Among 11 crystals that contain zinc, I searched for one with a band gap within 0.09 eV of 0.75 eV, calculating the candidates one at a time with PBEsol+U in Quantum ESPRESSO 7.5. For the structures I relied on a prior relaxation with PBE.

I already had the mean atomic mass for each candidate, as given below.

```
candidate	mean atomic mass (u)
MgZn2CdO4 (Pm)	41
ZnHgS2 (P3m1)	83
Cs2CaZnBr6 (Fm-3m)	85
MgZnGe2O6 (R3)	33
ZnCdSe2 (R3m)	84
Mg2Zn3O5 (R3m)	32
Mg3ZnO4 (Pm-3m)	25
MnZnCd2S4 (Cm)	59
ZnCdO2 (Pmc2_1)	52
Mg2Zn2CdO5 (R3m)	37
MnZnCd2Te4 (Cm)	107
```

For crystals that contain zinc, earlier results indicate that a higher mean atomic mass mostly goes with a smaller value of band gap, and I chose the candidates with this in mind.

1. The first candidate is ZnCdO2, and its band gap comes out as 0.17 eV.
2. Too low, so I looked for a lower mean atomic mass and took Mg2Zn2CdO5 (37 u). The result is 0.82 eV.

So this is the crystal that the search was meant to find, reached after two runs.